The aim here is a volume per atom of 17.9 Å³ for Ta (bcc), accurate to 0.1 Å³, and the setting to vary is the pressure. All runs use PBE in VASP 6.6.1. It is worth stating the constraint explicitly: the only settings available for runs are 0, 5, 10 and 20 GPa.

The first calculation is done at 0 GPa. It gives 18.3 Å³.

The value so far is too high. Since pressure lowers the volume per atom, the next setting should lie on the side this indicates, and so we take 5 GPa, which gives 17.8 Å³.

That meets the tolerance, and we can stop after two runs.